### Tuning the surface energy of CuAuSb2 (P-3m1) by thickness of a film with (10-10) faces

For CuAuSb2 (P-3m1), the thickness of a film with (10-10) faces is sought at which the surface energy comes to 0.47 J/m², with a tolerance of 0.01 J/m². Each run uses PBEsol as implemented in VASP 6.6.1. The available runs are restricted to the settings 3.7, 7.4, 11.1 and 14.8 Å.

The initial run is made at 11.1 Å and gives 0.53 J/m².

As the value is too high and its dependence on the setting is not yet known, the next run is placed at 14.8 Å. It gives 0.55 J/m².

The last step led away from the target, so the search turns to the other side, at 7.4 Å, which yields 0.47 J/m².

The value is within the tolerance of the target, so the search stops here, after three runs in total.